## Finding the strain along [1-100] under uniaxial stress at which Li5NCl2 (R-3m) reaches a target volume per atom

The volume per atom of Li5NCl2 (R-3m) should come to 13.91 Å³, within 0.01 Å³. Calculations in SIESTA with optB88-vdW show at which strain along [1-100] under uniaxial stress this happens. Runs are possible only at -1.5, -0.75, 0, +0.75 and +1.5 %.

The first try uses 0 % and yields 13.97 Å³. With the value too high, the search turns to −1.5 %, because stretching a crystal usually gives it more volume. The run gives 13.85 Å³. The linear estimate from the last two runs is about −0.75 %. We run at −0.75 %, the closest available setting, and get 13.91 Å³. The value falls within the tolerance. No further run is needed.